Here the aim was an energy above the bulk of 1.107 J/m², within 0.030 J/m², among 9 sheets that contain hydrogen. Each candidate was calculated in turn at the MACE-MPA-0+D3(BJ) level in MACE 0.3.16.

For each candidate, the table below lists the layer spacing from earlier calculations.

| candidate | form | layer spacing (Å) |
|---|---|---|
| Li3AuH4O4 | 2 layers | 5.381 |
| AlHO2 | 2 layers | 5.993 |
| MgZnH4O4 | 2 layers | 4.616 |
| As3H5O10 | 2 layers | 5.462 |
| MgH2O2 | 3 layers | 4.677 |
| CdH2O2 | 4 layers | 4.657 |
| SrH4O3 | 2 layers | 5.865 |
| CaH2O2 | 2 layers | 4.769 |
| ZnCdH4O4 | 2 layers | 4.594 |

For sheets that contain hydrogen, earlier results indicate that the energy above the bulk is mostly higher where the layer spacing is larger. This served as a guide in the search.

1. For MgH2O2, the first candidate, the calculated energy above the bulk is 0.470 J/m².
2. The result falls short of the target. Moving to a larger layer spacing, we calculated SrH4O3 (5.865 Å) and obtained 1.239 J/m².
3. Next, Li3AuH4O4 was chosen for its smaller layer spacing of 5.381 Å, since the previous value was too high. It yields 1.137 J/m².

Accordingly, this is the crystal being sought, found after three runs.